Which of 12 crystals of space group R3m has an effective electron mass of 0.284 mₑ, within 0.020 mₑ? The effective electron mass is calculated for one candidate at a time, with GLLB-SC in GPAW. The calculations use structures that had previously been relaxed with rev-vdW-DF2. The following table gives the minimum direct gap of the candidates, as obtained in earlier calculations.

| candidate | minimum direct gap (eV) |
|---|---|
| Ge2TeS | 1.011 |
| MgPbS2 | 3.122 |
| SiSnP2 | 1.870 |
| MoSe2 | 1.862 |
| SrSnS3 | 1.046 |
| WS2 | 2.269 |
| GeBiSbTe4 | 0.718 |
| Ga2BiBr | 0.977 |
| MoS2 | 2.097 |
| SiPbP2 | 1.596 |
| SrPbSbI | 2.204 |
| SrPbAsI | 2.459 |

For crystals of space group R3m, earlier results indicate that a larger minimum direct gap mostly goes with a larger effective electron mass, and the choice of candidates is guided by this.

The calculation for SrPbSbI, the first candidate, yields 0.338 mₑ.

Too high. We move to a smaller minimum direct gap and take SiSnP2, whose minimum direct gap is 1.870 eV. The result is 0.350 mₑ.

The calculation for SiSnP2 does not follow the rule of thumb, since it moved away from the target. The minimum direct gap alone is therefore not decisive, and the search continues. Since the value lies above the target, SiPbP2 follows, with its smaller minimum direct gap of 1.596 eV. It yields 0.356 mₑ.

The result for SiPbP2 moved away from the target, against the rule of thumb, so the minimum direct gap is not all that counts. The search continues. Since the value lies above the target, SrSnS3 follows, with its smaller minimum direct gap of 1.046 eV. It yields 0.273 mₑ.

This agrees with the target of 0.284 mₑ within the tolerance, which identifies the crystal sought after four runs.